# A search among crystals that contain sodium for a given minimum direct gap

This search looks among 11 crystals that contain sodium for one with a minimum direct gap of 3.141 eV, within 0.100 eV. Candidates are calculated one by one with PBE in VASP 6.6.1.

The volume per atom of every candidate is known from earlier calculations. We list them below.

```
candidate,structure,volume per atom (Å³)
NaLaO2,I4_1/amd,16.691
NaZr2BiO6,Fm-3m,14.227
Ba2NaLiSb2,P-62m,34.389
NaLaZr2O6,Pmm2,14.371
Na4SnS4,P-42_1c,24.502
Na2LiInP2,P-4m2,20.965
Na5LiF6,P-3m1,12.172
NaNbO3,Amm2,12.745
KNa2Se3,Amm2,29.825
NaInF4,R-3m,13.398
K2NaGaAs2,Ibam,28.359
```

For crystals that contain sodium, earlier results link the volume per atom and the minimum direct gap. A larger volume per atom mostly means a smaller minimum direct gap. The choice of candidates follows this rule. We start with Na5LiF6, which gives 6.259 eV. The value exceeds the target. Na4SnS4, whose volume per atom is larger at 24.502 Å³, is calculated next. It gives 2.083 eV. A linear estimate from the last two results gives a volume per atom of about 21.378 Å³. The closest remaining candidate is Na2LiInP2, at 20.965 Å³. It gives 0.448 eV. Against the rule of thumb, Na2LiInP2 gives a value further from the target. The volume per atom does not tell the whole story. We continue. Since the value is too low, we move to a smaller volume per atom. The candidate is NaNbO3 (12.745 Å³), which gives 3.081 eV. The result is close enough to the target of 3.141 eV. This crystal is the answer, found after four runs.